Finding the biaxial strain in the (10-10) plane that gives ZrNb5N6 (R32) a target volume per atom

The target is a volume per atom of 11.7 Å³ for ZrNb5N6 (R32), within 0.1 Å³. We calculate with PET-MAD-S 1.6 in UPET to locate the biaxial strain in the (10-10) plane that gives it. Runs are available at 0, +1.5, +3 and +4.5 % and at no other setting.

The search begins at 0 %, which gives 10.9 Å³.

With the value too low, the study turns to the side that the physics favours, because stretching a crystal usually gives it more volume. It runs +1.5 % and obtains 11.2 Å³.

The last two runs define a straight line that hits the target at about +4.0 %. We calculate at the nearest available setting, +4.5 %, which gives 11.7 Å³.

The value is close enough to the target, so the search concludes after three runs.